Finding the biaxial strain in the (001) plane at which ZrTiPb2O6 (I4/m) reaches the wanted in-plane stress

The task is to find the biaxial strain in the (001) plane giving ZrTiPb2O6 (I4/m) an in-plane stress of 3.7 GPa, to within 0.4 GPa. Runs are done with PET-OMat-S in UPET 0.3.1. Runs are possible only at -1.6, -0.8, +0.8 and +1.6 %.

Run 1 at +0.8 % gives 2.0 GPa.

The value so far is too low. Since more stretching needs more tensile stress, the next run used +1.6 %, which gave 4.0 GPa. This is within tolerance of the target, so the search ends.